For Sr3Ru2SnO9 (Cmmm), I look for the biaxial strain in the (001) plane that brings the mean nearest-neighbour distance to 2.147 Å, with a tolerance of 0.002 Å. Each run is a PBE calculation in VASP. The settings at which I am able to carry out runs are -1.5, -0.75, 0, +0.75 and +1.5 %.

The first run, at 0 %, gives 2.157 Å. My result is too high at this point. Since stretching a crystal usually moves its atoms apart, the next setting should be −0.75 %. It gives 2.148 Å. The result is close enough to the target, so I end the search after two runs.